In this exercise we look among 10 calcium-doped crystals that contain oxygen for one with a change in volume per atom of 1.797 %, within 0.200 %. The change in volume per atom is calculated for one candidate at a time with PET-OMat-S+D3(BJ) in UPET 0.3.1. The following table shows the distance to the site's neighbours for each candidate, as obtained in earlier calculations.

```
candidate  crystal structure                      defect  mean distance to neighbours (Å)
ScIn3O6                   R3  Ca-doped, cell of 40 atoms                           2.3077
KSbO3                    R-3  Ca-doped, cell of 40 atoms                           2.5869
Ga2O3                   C2/m  Ca-doped, cell of 30 atoms                           2.1482
BaSrTi2O6                 Cm  Ca-doped, cell of 40 atoms                           2.8064
Sr2NiTeO6               I4/m  Ca-doped, cell of 30 atoms                           2.6254
Sr2ZrHfO6               I4/m  Ca-doped, cell of 30 atoms                           2.6823
LaY2Sc3O9                 Cm  Ca-doped, cell of 30 atoms                           2.4314
ZrO2                  P2_1/c  Ca-doped, cell of 24 atoms                           2.3370
Y2TaNbO8                  C2  Ca-doped, cell of 24 atoms                           2.4235
LaNbO4                  C2/c  Ca-doped, cell of 24 atoms                           2.4785
```

The choice of candidates is guided by earlier results for calcium-doped crystals that contain oxygen, in which a larger distance to the site's neighbours mostly comes with a smaller change in volume per atom.

As a first candidate we take Ca-doped LaY2Sc3O9, which gives 0.572 %. Because the value is below the target, we look for a smaller distance to the site's neighbours and take Ca-doped ScIn3O6 (2.3077 Å). Its result is 1.758 %. That makes this crystal the one sought, and no further candidates need to be checked.